Finding the strain along [0001] under uniaxial stress that gives Li9Ge4 (P6_3/mmc) a target density

The task is to find the strain along [0001] under uniaxial stress that gives Li9Ge4 (P6_3/mmc) a density of 2.98 g/cm³, to within 0.01 g/cm³. The runs use PET-MAD-S 1.6 in UPET. Calculations are available only at the following settings: -2.4, -1.2, 0, +1.2 and +2.4 %.

At 0 %, the result is 2.90 g/cm³. The value so far is too low. Since stretching a crystal usually lowers its density, the next run moves to -2.4 %, which gives 2.98 g/cm³. After two runs, the setting -2.4 % gives 2.98 g/cm³ and meets the target of 2.98 g/cm³.